**Which of the films that contain antimony has the required net spin moment per atom**

The task is to find which of 13 films that contain antimony has a net spin moment per atom of 1.725 μB, within 0.040 μB. The net spin moment per atom is computed with PBE in VASP 6.6.1, one candidate at a time. From earlier calculations, the mean nearest-neighbour distance of each candidate is already known:

| candidate | crystal structure | film | mean nearest-neighbour distance (Å) |
|---|---|---|---|
| MnSb4(110) | C2/m | 7.9 Å | 2.6980 |
| Mn2BiSb(11-20) | P-6m2 | 4.2 Å | 2.6787 |
| MnPtSb(110) | half-Heusler | 8.8 Å | 2.6245 |
| FeSbO4(110) | I4_1md | 4.7 Å | 1.9192 |
| CrSb2(010) | Pnnm | 6.9 Å | 2.7608 |
| FeSb(11-20) | NiAs type | 8.0 Å | 2.5600 |
| MnSb3P(110) | – | 8 Å, P at the surface | 2.4938 |
| Cr3GeSb2(10-10) | – | 10 Å, Ge at the surface | 2.6227 |
| GdScSb2(001) | – | 12 Å, Gd at the surface | 2.9553 |
| TiMnSb2(11-20) | P-3m1 | 4.0 Å | 2.7130 |
| Fe2Sb3P(010) | – | 13 Å, P at the surface | 2.4095 |
| Cr3Sb2As(10-10) | – | 10 Å, As at the surface | 2.6555 |
| MnSb(10-10) | NiAs type | 7.1 Å | 2.7001 |

Earlier results for films that contain antimony show that those with a larger mean nearest-neighbour distance mostly have a larger net spin moment per atom. We use this to guide the choice of the next candidate. We start with Mn2BiSb(11-20). It gives 1.622 μB. That is below the target, so the next candidate should have a larger mean nearest-neighbour distance: TiMnSb2(11-20), whose mean nearest-neighbour distance is 2.7130 Å. It gives 1.113 μB. The rule of thumb failed for TiMnSb2(11-20), whose result moved away from the target. Mean nearest-neighbour distance is only part of the picture, and the search goes on. Since the value is too low, the next choice is GdScSb2(001), whose mean nearest-neighbour distance of 2.9553 Å is larger. It yields 1.740 μB. This is close enough to the target, and the search among the candidates ends here after three runs.